This section determines, by PBEsol calculations in Quantum ESPRESSO, the share of Pb replaced by Ag that brings the lattice parameter a of Pb (fcc) to 4.0771 Å with a tolerance of 0.0400 Å. It should be borne in mind that the workflow permits runs at 0, 25, 75 and 100 % alone.

Run one is made at 25 % and gives 4.7299 Å.

This is above the target, and a single run does not show which way to move, so a second run is made at 0 %. It gives 4.9315 Å.

Since the value moved further from the target, the next run goes the other way, to 100 %. The result is 4.0565 Å.

The result is within tolerance, which concludes the search.

Interpolation between the results puts the setting for exactly 4.0771 Å at approximately 97.7 %.